# Search over the biaxial strain in the plane normal to [111] for a target band gap in PbSe (rock salt)

The target is a band gap of 0.61 eV ± 0.02 eV for PbSe (rock salt). The biaxial strain in the plane normal to [111] is varied and each setting is evaluated with r2SCAN in the unnamed code. Calculations are available only at the following settings: -2.5, -2.08, -1.67, -1.25, -0.83, -0.42 and 0 %.

The first run, at -2.08 %, gives 0.31 eV.

Too low. To determine the trend, a second run is made at -1.67 %, yielding 0.38 eV.

A linear fit to the two most recent results places the target near -0.32 %. At -0.42 %, the nearest setting available, the result is 0.60 eV.

This meets the target of 0.61 eV within tolerance, and the search stops.